How the density of BP (wurtzite) depends on pressure: status of the search

For BP (wurtzite), I want to know at which pressure the density equals 2.966 g/cm³ to within 0.010 g/cm³. I run tblite 0.8.0 with GFN1-xTB at a series of settings to find out. I have set up calculations at 0, 4, 8 and 16 GPa only. Settings between these values are not possible.

At 0 GPa I get 2.895 g/cm³.

The value so far was too low. Since pressure raises the density, I moved to 4 GPa, on the side this points to, and obtained 2.964 g/cm³.

Since this is within the tolerance, no further runs were needed.